Task: find the strain along [110] under uniaxial stress at which Al3Mo (I4/mmm) has a Fermi velocity of 3.79 ×10⁵ m/s (tolerance 0.02 ×10⁵ m/s). Calculations are run with r2SCAN in VASP. Only the settings -0.8, 0, +0.8 and +1.6 % are available for calculation.

A first run at 0 % gives 3.65 ×10⁵ m/s.

This is too low. The direction is not known from one run, so a second run is made at -0.8 %. It gives 3.78 ×10⁵ m/s. The value is within the tolerance, and the search was stopped here, after two runs.